We have 10 crystals of three elements. We want one with a minimum optical phonon frequency of 41 cm⁻¹, give or take 5 cm⁻¹. Each candidate is calculated in turn, using PW91 in VASP.

Before we start, here is the volume per atom of each candidate, taken from earlier calculations.

```
candidate     structure  volume per atom (Å³)
ScInSe3        P6_3/mmc                 27.41
HfPtGe     half-Heusler                 19.70
Ti2CuRu          P4/mmm                 14.60
HgCdSe2           P-4m2                 30.31
Al2CuRu          P4/mmm                 13.51
InCuO2             R-3m                 14.24
AlCu2Ru         Heusler                 13.08
MgZnSe2            R-3m                 20.17
Cd2AsCl            P3m1                 30.82
Na3AuO            Pm-3m                 19.65
```

Among crystals of three elements, a larger volume per atom mostly goes with a lower minimum optical phonon frequency. This guides our choice.

Our first calculation is for HgCdSe2. It gives 28 cm⁻¹.

Since the value is too low, a crystal with a smaller volume per atom is chosen next. This is ScInSe3, with 27.41 Å³, and it gives 22 cm⁻¹.

The value for ScInSe3 went the wrong way. A rule of thumb is only a tendency. Clearly the volume per atom is not the whole story. We keep searching. To bring the value up, the next candidate has a smaller volume per atom: MgZnSe2 (20.17 Å³). The result is 38 cm⁻¹.

That is our crystal. In total we made three runs.